At which strain along [001] under uniaxial stress does the volume per atom of Cd6TeSe2S3 (Cm) reach 27.17 Å³, within 0.01 Å³? We answer this with Stillinger-Weber calculations in LAMMPS. The calculations are limited to a fixed set of settings, namely -1.5, -1, -0.5 and 0 %.

A first calculation at -1 % yields 27.04 Å³. It is well established that stretching a crystal usually gives it more volume. With the current value too low, the sensible next choice is 0 %, and it yields 27.17 Å³. The result falls within the tolerance, which completes the search in two runs.